### MgZn2CdO4 (Pm): reaching a target gap between filled and empty levels by varying the share of O replaced by N

We want to find the share of O replaced by N at which the gap between filled and empty levels of MgZn2CdO4 (Pm) reaches 0.0 eV, within 0.1 eV. To answer this, we run r2SCAN calculations in VASP. For this question, results are available only for 0, 6.25, 12.5 and 25 %.

Our starting point is 0 %. There the result is 1.3 eV. Too high at the first, end-of-range setting. That leaves settings on one side only. The next, 6.25 %, gives 1.0 eV. Fitting a straight line to the last two points, we expect the target at roughly 27.1 %. The closest available choice, 25 %, yields 0.0 eV. With this, the target of 0.0 eV is met within the tolerance, and we stop.